For Cd3SeS2 (Cm), we search for the share of S replaced by Te that gives a density of 5.64 g/cm³, within 0.03 g/cm³. Each run uses PBE+D3(BJ) in CP2K 2026.2. Only 0, 25, 50, 75 and 100 % are available as settings for the runs.

Our first run uses 50 % and returns 5.37 g/cm³. The result falls short, and a single run does not tell us which way to move. A run at 0 % gives 4.98 g/cm³. The linear estimate from the last two runs points to about 85 %, so we run the nearest setting, 75 %, and get 5.52 g/cm³. A straight line through the last two runs reaches the target at about 92 %. The nearest available setting is 100 %, which gives 5.62 g/cm³. That is within the tolerance, so no further runs are needed.